## Matching a target band gap within a set of crystals that contain scandium

We search 12 crystals that contain scandium for one with a band gap of 0.983 eV within 0.100 eV, calculating band gap with optB88-vdW in SIESTA for one candidate at a time.

From earlier calculations, the candidates have the following mean nearest-neighbour distances:

```
candidate,structure,mean nearest-neighbour distance (Å)
YScIn2N4,Pmm2,2.324
YSc2InN4,I4/mmm,2.329
Sc2SnTe4,I-4m2,2.920
Sc3AlN4,Imm2,2.060
LaScIr4,F-43m,2.830
La2ScAlO6,R-3,2.047
ScTaO4,Cmmm,2.009
Sc2InN3,P-3m1,2.272
ScV2N2Cl,P-6m2,2.088
Sc2TiGeO6,R3,2.014
ScAg2,I4/mmm,2.914
ScP,rock salt,2.655
```

Previous results for crystals that contain scandium establish a tendency for the band gap to be smaller where the mean nearest-neighbour distance is larger. The search makes use of this.

1. The first calculation, for La2ScAlO6, yields 4.264 eV.
2. Since the result is too high, the next candidate has a larger mean nearest-neighbour distance. Sc2SnTe4, with 2.920 Å, gives 0.307 eV.
3. From a linear fit to the last two results, the target corresponds to a mean nearest-neighbour distance near 2.771 Å. LaScIr4, at 2.830 Å, is calculated next: 0.000 eV.
4. The value for LaScIr4 does not follow the expected dependence on mean nearest-neighbour distance. The search proceeds with the remaining candidates. Since we are below the target, we move to a smaller mean nearest-neighbour distance and try ScP, with a mean nearest-neighbour distance of 2.655 Å. This gives 0.000 eV.
5. The result is too low. Next is a crystal with a smaller mean nearest-neighbour distance: YSc2InN4, with 2.329 Å. It gives 0.688 eV.
6. The last two points, taken as linear, give a mean nearest-neighbour distance of about 2.189 Å for the target. The nearest remaining candidate, Sc2InN3 with 2.272 Å, gives 1.073 eV.

The crystal therefore matches the target of 0.983 eV within tolerance, after six runs.